Finding the biaxial strain in the (0001) plane at which Cr2WMoN4 (P3m1) reaches a wanted mean nearest-neighbour distance

We look for the biaxial strain in the (0001) plane at which Cr2WMoN4 (P3m1) has a mean nearest-neighbour distance of 2.100 Å (to within 0.001 Å), using PBE in GPAW 26.7.0. Runs can be performed at 0, +0.8, +1.6 and +2.4 %, but not at any intermediate setting.

We start at +0.8 %, which gives 2.093 Å. The result so far is too low. Since stretching a crystal usually moves its atoms apart, we move to +2.4 %, which gives 2.107 Å. The last two runs suggest, on a straight line, a setting of about +1.60 %. We use +1.6 % and get 2.100 Å. The result falls within the tolerance, and no further runs are needed.

All the runs described above appear in the following table, in the order in which they were made.

```
strain (%)  mean nearest-neighbour distance (Å)
0.8                                       2.093
2.4                                       2.107
1.6                                       2.100
```